### Target lattice parameter c for LaGa2BiO6 (P4/mmm): search over pressure

Calculations with PBE in VASP 6.6.1 are used to determine the pressure at which the lattice parameter c of LaGa2BiO6 (P4/mmm) equals 7.7325 Å, within 0.0080 Å. Calculations are available only at the following settings: 0, 3, 6, 9 and 12 GPa.

Run 1 is made at 0 GPa and gives 7.8110 Å.

It is known that pressure usually shortens the lattice parameters. As the value was too high, the search moved to 6 GPa, and the result was 7.7280 Å. The run at 6 GPa gives 7.7280 Å, which meets the target of 7.7325 Å. The search took two runs.